The aim is to find the biaxial strain in the (010) plane at which the density of LaYCuO4 (Aem2) reaches 6.461 g/cm³, to within 0.020 g/cm³. This is answered with PBE calculations in VASP. It should be borne in mind that the workflow permits runs at -2.4, -1.2, 0, +1.2 and +2.4 % alone.

Run one is made at 0 % and gives 6.337 g/cm³. It is known that stretching a crystal usually lowers its density. With the present value too low, the search therefore moves to −1.2 %, which returns 6.418 g/cm³. A straight line through the last two runs reaches the target at about −1.8 %. The nearest available setting is −2.4 %, which gives 6.497 g/cm³. The search ends without a match. Settings −2.4 % and −1.2 % are neighbours, and their results bracket the target of 6.461 g/cm³, yet both fall outside the tolerance. Of the two, −2.4 % comes closest, with 6.497 g/cm³, and linear interpolation puts the target at roughly −1.9 %.